For Zr3HfN4 (C2/m), the strain along [100] under uniaxial stress giving a volume per atom of 11.881 Å³ within 0.008 Å³ is located by calculations with r2SCAN in VASP. Calculations are available only at the following settings: -3, -2, -1 and 0 %.

The first run, at -2 %, gives 11.827 Å³. It is known that stretching a crystal usually gives it more volume. As the value was too low, the search moved to 0 %, and the result was 11.927 Å³. A straight line through the last two runs reaches the target at about -0.9 %. The nearest available setting is -1 %, which gives 11.877 Å³. This meets the target within the tolerance. In total, three runs were needed.

Table of all runs, listed in the order in which they were carried out:

| strain (%) | volume per atom (Å³) |
|---|---|
| -2 | 11.827 |
| 0 | 11.927 |
| -1 | 11.877 |